Our question is which of 11 crystals of two elements has a minimum direct gap equal to 4.1 eV, within a tolerance of 0.2 eV. We answer it by calculating one candidate at a time, with r2SCAN+rVV10 in the unnamed plane-wave code.

Before we begin, it is helpful to see the mean nearest-neighbour distance of each candidate. The values in the table come from earlier calculations.

| candidate | mean nearest-neighbour distance (Å) |
|---|---|
| BN (Fmm2) | 1.44 |
| InSe (P6_3/mmc) | 2.64 |
| ZrO2 (Pca2_1) | 2.07 |
| In2O3 (R-3c) | 2.12 |
| FeSi (P2_13) | 2.25 |
| InSe (P-6m2) | 2.64 |
| PbI2 (P3m1) | 3.24 |
| La2O3 (R-3c) | 2.39 |
| ZrO2 (P2_1/c) | 2.09 |
| RuSb2 (Pnnm) | 2.63 |
| CaH2 (fluorite) | 2.34 |

Earlier results for crystals of two elements show that those with a larger mean nearest-neighbour distance mostly have a smaller minimum direct gap. We use this trend to guide our choice. A first calculation is made for CaH2. The result is 3.4 eV. The result falls short of the target. Following the rule of thumb, we move to a smaller mean nearest-neighbour distance and calculate In2O3, whose mean nearest-neighbour distance is 2.12 Å. The result is 1.8 eV. The value for In2O3 lies further from the target than before, so the mean nearest-neighbour distance cannot be the only consideration. We nevertheless continue with the search. Since the value is too low, the next candidate should have a smaller mean nearest-neighbour distance. We take BN (1.44 Å) and find 5.1 eV. The result exceeds the target. Following the rule of thumb, we move to a larger mean nearest-neighbour distance and calculate ZrO2 (Pca2_1), whose mean nearest-neighbour distance is 2.07 Å. The result is 4.5 eV. This is too high, so we next choose a crystal with a larger mean nearest-neighbour distance: ZrO2 (P2_1/c), whose mean nearest-neighbour distance is 2.09 Å. It gives 4.2 eV. With this result we have found the crystal we were looking for, and no further candidates need to be examined.